Task: set the thickness of a film with (10-10) faces so that the band gap of AlN (wurtzite) is 3.794 eV, within 0.009 eV. Method: HSEsol. Program: VASP. The crystal structures were relaxed beforehand with PBE, a different method. Only the settings 5.4, 8.1, 10.8 and 13.6 Å can be computed.

Run 1 is at 8.1 Å. It gives 3.683 eV. Below the target. One point gives no direction. Second run at 13.6 Å: 3.866 eV. Since the target lies between the results at 8.1 Å and 13.6 Å, the next run is at 10.8 Å. It gives 3.792 eV. The target 3.794 eV is met within the tolerance. The search ends here.